The aim is to find the pressure that brings the minimum optical phonon frequency of Al2NiRh (P4/mmm) to 154.78 cm⁻¹, with a tolerance of 0.50 cm⁻¹. Runs were done with PBE in VASP. Calculations can be carried out at 0, 1.5, 3, 4.5 and 6 GPa only.

A first calculation was made at 0 GPa, giving 145.49 cm⁻¹. The first run was made at an extreme of the available settings, and its result was too low. Only settings on one side therefore remain, so 1.5 GPa was tried next. This gave 148.31 cm⁻¹. A straight line through the last two runs reaches the target at about 4.9 GPa. The nearest available setting is 4.5 GPa, which gives 153.72 cm⁻¹. Moving in the same direction, a run at 6 GPa was made, since the last step did not go far enough. It yields 156.32 cm⁻¹. Between the adjacent settings 4.5 GPa and 6 GPa, the result passes through the target of 154.78 cm⁻¹, but both values miss it by more than the tolerance. The best available setting is therefore 4.5 GPa, with 153.72 cm⁻¹. A linear estimate puts the crossing at about 5.1 GPa.